### Setting the band gap of ZnO (rock salt) by share of Zn replaced by Mg

This search finds the share of Zn replaced by Mg that gives ZnO (rock salt) a band gap of 1.798 eV, within 0.100 eV. Each run is a PBEsol calculation in VASP. No setting other than 0, 25, 50, 75 and 100 % can be run.

Run one, at 75 %: 2.195 eV.

One run cannot show the direction for a value above the target. A run at 50 % is added and gives 1.521 eV.

The settings 50 % and 75 % are neighbours, and the target of 1.798 eV falls between their results. Neither is within tolerance. The best available is 50 %, with 1.521 eV. Interpolation between the two suggests about 60 %.